The question here is at which biaxial strain in the (0001) plane the volume per atom of GaAlN2 (P3m1) reaches 11.207 Å³, within 0.030 Å³. Calculations with PBE in CP2K 2026.2 are used to answer it. Within this work, runs are possible at -2, -1, 0 and +2 % and at no other settings.

At −2 %, the first run yields 10.878 Å³.

It is known that stretching a crystal usually gives it more volume. With the present value too low, the next run therefore uses 0 %, which yields 11.220 Å³.

Since this result is close enough to the target of 11.207 Å³, the search ends.